A screen of crystals that contain zirconium for a chosen density of states near the Fermi level

We have 11 crystals that contain zirconium. We want one whose density of states near the Fermi level is 1.676 states/eV per atom, give or take 0.050 states/eV per atom. The density of states near the Fermi level comes from SCAN calculations in GPAW 26.7.0, one crystal after another.

Earlier calculations give the mean nearest-neighbour distance of each candidate:

```
candidate          mean nearest-neighbour distance (Å)
ZrN (rock salt)                                 2.2873
ZrCdCu2 (Heusler)                               2.7375
ZrAlCu2 (Heusler)                               2.6782
ZrCu2Au (Heusler)                               2.6921
ZrInNi2 (Heusler)                               2.7017
ZrMoN2 (P-6m2)                                  2.2004
ZrB2 (P6/mmm)                                   2.0632
ZrCu2Ag (Heusler)                               2.7071
ZrHf (CsCl type)                                3.0557
ZrHf (R-3m)                                     3.1646
ZrC (rock salt)                                 2.3495
```

Earlier results for crystals that contain zirconium show that a larger mean nearest-neighbour distance mostly goes with a higher density of states near the Fermi level. This guides the choice. We calculate ZrN first. It gives 0.322 states/eV per atom. The result is below the target. Next: a crystal with a larger mean nearest-neighbour distance, namely ZrHf (CsCl type) (3.0557 Å). Result: 1.693 states/eV per atom. This is the crystal we wanted. It took two runs.